# Finding the biaxial strain in its plane at which ZrTiPtS6 (single layer) reaches a given film height

In this exercise we look for the biaxial strain in its plane at which ZrTiPtS6 (single layer) has a film height of 2.641 Å, within 0.006 Å. The calculations are done with GFN1-xTB in tblite. We are restricted to the settings 0, +0.75, +1.5 and +3 %, and no other runs can be performed.

Our first run is made at 0 %, and it gives 2.701 Å.
The first run sat at the very edge of the available settings, and its value came out too high. That leaves only one direction in which to move, so the next run uses +0.75 %. The result is 2.672 Å.
The straight line through the two latest runs meets the target at about +1.55 %. Taking the nearest available setting, +1.5 %, we find 2.645 Å.
This is within the tolerance of the target, so the search ends here.